Target density of states near the Fermi level among crystals that contain ruthenium

Goal: a density of states near the Fermi level of 0.711 states/eV per atom ± 0.030 states/eV per atom among 8 crystals that contain ruthenium. Candidates are calculated one by one (PBEsol, VASP).

Known mean nearest-neighbour distances of the candidates, from earlier calculations:

| candidate | structure | mean nearest-neighbour distance (Å) |
|---|---|---|
| FeNiRuSi6 | Imm2 | 2.3123 |
| TaAlCoRu | P4mm | 2.5870 |
| AgRh2Ru | P3m1 | 2.6348 |
| Cu2AgRu | I-4m2 | 2.6467 |
| CuRuBC | Amm2 | 1.8792 |
| NiPd2RuGe4 | Pm | 2.4345 |
| CoRuBi2O6 | P4/mmm | 2.0748 |
| Ru2SiGe | Pmn2_1 | 2.4546 |

Among crystals that contain ruthenium, a larger mean nearest-neighbour distance has mostly gone with a higher density of states near the Fermi level in earlier results, and the choice follows this.

1. The first candidate is CuRuBC, with a density of states near the Fermi level of 0.445 states/eV per atom.
2. Too low. Next is CoRuBi2O6, whose mean nearest-neighbour distance is larger (2.0748 Å). Result: 0.705 states/eV per atom.

This matches 0.711 states/eV per atom within the tolerance, so this crystal is the one looked for.